# Matching a target bulk modulus among crystals that contain gallium

Among 13 crystals that contain gallium, we look for a crystal whose bulk modulus equals 86.3 GPa within 5.0 GPa. Each candidate is calculated in turn with SevenNet-0+D3(BJ) in SevenNet.

We collect the volume per atom of the candidates, taken from earlier calculations, in the following table.

```
candidate          volume per atom (Å³)
GaIn3TeSe3 (Cm)                   29.67
Ga2SeS (P-6m2)                    22.88
ScGa2InO6 (R3)                    11.08
ZnGaTlO4 (R3m)                    12.57
GaBP2O8 (P-4)                     12.31
Ga8Se5S3 (P3m1)                   23.62
GaInBi2O6 (P-6m2)                 14.55
GaInTeSe (P3m1)                   29.62
ScGaO3 (C2/m)                     11.91
NaGaO2 (Pna2_1)                   13.30
Ga8Te3Se3S2 (Cm)                  25.95
GaIn3Se4 (Pm)                     28.37
Ga2BiSbTe6 (Pm)                   31.20
```

The choice follows a trend from earlier results for crystals that contain gallium: those with a larger volume per atom mostly show a lower bulk modulus. For GaBP2O8, the first candidate, we obtain a bulk modulus of 41.9 GPa. This is too low, so we turn to a crystal with a smaller volume per atom: ScGa2InO6, with 11.08 Å³, gives 185.9 GPa. A linear estimate from the last two points suggests a volume per atom near 11.93 Å³. The closest remaining candidate is ScGaO3, at 11.91 Å³, giving 141.9 GPa. Search terminated without result. From the results so far and the search rule, the sought crystal should have a volume per atom between 11.91 Å³ and 12.31 Å³. None of the untried candidates falls in this interval. Closest value obtained: 41.9 GPa, for GaBP2O8.